Crystals that contain oxygen: looking for a given minimum direct gap

Out of 9 crystals that contain oxygen, we want one whose minimum direct gap comes to 2.6 eV, with a tolerance of 0.2 eV. The minimum direct gap is computed with revPBE+D3(BJ) in CP2K, one candidate after another.

Earlier calculations give the volume per atom for each of the candidates, as listed below.

| candidate | volume per atom (Å³) |
|---|---|
| In2Ge2O7 (C2/m) | 13.328 |
| RbNaO (P4/nmm) | 22.620 |
| KNO2 (Cm) | 19.519 |
| BiIO (P4/nmm) | 23.948 |
| MgSiO3 (C2/m) | 10.106 |
| GeO2 (Ima2) | 18.827 |
| Zn3Sb2O8 (P2_1/c) | 13.399 |
| CO2 (I-42d) | 7.771 |
| AlGa2InO6 (R3) | 10.247 |

Earlier results for crystals that contain oxygen show that those with a larger volume per atom mostly have a smaller minimum direct gap. We use this to guide the choice.

First we calculate RbNaO and get 1.1 eV. The value is below the target, so we go to a smaller volume per atom. GeO2, with 18.827 Å³, gives 3.8 eV. From a straight line through the last two results, the target should sit at a volume per atom of about 20.513 Å³. KNO2, with 19.519 Å³, is the nearest remaining candidate and gives 2.6 eV. Its value is close enough to 2.6 eV, which makes it the crystal we wanted. The search took three runs.